**Finding a crystal with a given transverse speed of sound among crystals that contain cobalt**

We look for a crystal with a transverse speed of sound of 1.29 km/s, within 0.07 km/s, among 15 crystals that contain cobalt. Each candidate is calculated separately with SevenNet-0, using SevenNet.

Previous calculations supply the volume per atom of all candidates, as shown in the table below.

| candidate | structure | volume per atom (Å³) |
|---|---|---|
| Fe8CoNi3 | P-3m1 | 10.39 |
| Co3RuSi8 | R-3m | 13.42 |
| Al3CoCu | P3m1 | 14.16 |
| MnFeCo2 | P4mm | 10.41 |
| Fe2CoNi2Pt3 | Cmmm | 12.86 |
| CoRuSn8 | I-4c2 | 23.12 |
| MgCo7O8 | P3m1 | 12.24 |
| CoNiPt | P4/nmm | 12.56 |
| MnFeCo4Ni2 | P3m1 | 10.69 |
| Co2Cu4PdPt | P4mm | 12.58 |
| AlCoNi | half-Heusler | 13.69 |
| MgCo2O3 | Imm2 | 12.25 |
| Ga2FeCo | Pmc2_1 | 12.65 |
| HfCo2NiSi4 | Pm | 13.27 |
| Co4B3 | C2/c | 8.29 |

Earlier results for crystals that contain cobalt show that those with a larger volume per atom mostly have a lower transverse speed of sound. This trend guides the choice of the next candidate. The first candidate is HfCo2NiSi4, and its transverse speed of sound comes out as 2.37 km/s. As the result exceeds the target, we turn to a crystal with a larger volume per atom, namely CoRuSn8 (23.12 Å³), which yields 1.29 km/s. Its result matches the target of 1.29 km/s within the tolerance, so the search stops after two runs with this crystal.